The task is to find the biaxial strain in the (11-20) plane that puts the in-plane stress of ZrRuC (P-62m) at 8.74 GPa, with a tolerance of 0.90 GPa. We calculate with BLYP, using SIESTA 5.4.2. The available settings are -2.4, -1.2, +1.2 and +2.4 %. There are no runs at any other setting.

The first run is at +1.2 % and gives 4.32 GPa. Current value: too low. The physics says that more stretching needs more tensile stress, so the next setting is +2.4 %, and it yields 8.21 GPa. That is within the tolerance, so the search stops here.